**Adjustment of the change in volume per atom of Cu (fcc) by variation of the pressure**

Sought is the pressure at which Cu (fcc) has a change in volume per atom of -4.7 % (within 0.2 %). Calculations with MEAM in LAMMPS are used for this. Runs may be carried out at 2.5, 5, 7.5 and 10 GPa, and at no other settings.

At 5 GPa, a value of -3.2 % is found in the first run. This lies above the target. To see which way to go, a second run is made at 2.5 GPa, which gives -1.7 %. The last two runs are joined by a straight line, which meets the target at about 7.5 GPa. The nearest setting, 7.5 GPa, gives -4.6 %. Since the tolerance is satisfied, the search stops at this point, after three runs.